### Finding the share of As replaced by P that gives ScAs (rock salt) a chosen Grüneisen parameter

The question here is at which share of As replaced by P the Grüneisen parameter of ScAs (rock salt) reaches 1.482, to within 0.005. We answer it with PBEsol calculations in Quantum ESPRESSO 7.5. We can run calculations at 0, 25, 50, 75 and 100 % and at no other settings.

Starting at 100 %, the result is 1.436. The first run used the setting at one end of the range, and its value came out too low. That leaves only the settings on one side, so 75 % is tried next. It gives 1.460. A linear estimate from the last two runs gives about 52 %. The nearest setting we can use is 50 %, and it yields 1.480. That is within the tolerance, and the search is complete.